The aim is to find, among 9 crystals of three elements, a crystal whose elastic constant C12 is 70.4 GPa within 4.0 GPa. We use PBE in VASP 6.6.1 and calculate one candidate at a time.

Here are the volumes per atom of the candidates, from calculations done before.

| candidate | structure | volume per atom (Å³) |
|---|---|---|
| Al2SbP | P-4m2 | 25.19 |
| Sc3CdC | Pm-3m | 19.08 |
| SrAs2O6 | P-31m | 13.00 |
| AlSbO3 | cubic perovskite | 10.58 |
| ZnCd3Se4 | P-43m | 28.21 |
| Ti2NbPt | Heusler | 16.05 |
| AgHgO | half-Heusler | 17.28 |
| LaSnPb2 | P4/mmm | 29.91 |
| KSbS2 | R-3m | 26.61 |

The choice is guided by a trend seen in earlier results for crystals of three elements: a larger volume per atom mostly means a lower elastic constant C12. We start with KSbS2, which gives 20.6 GPa. Since the value is too low, we move to Sc3CdC, which has a smaller volume per atom (19.08 Å³). The result is 72.0 GPa. The search ends here, since this crystal is the one sought.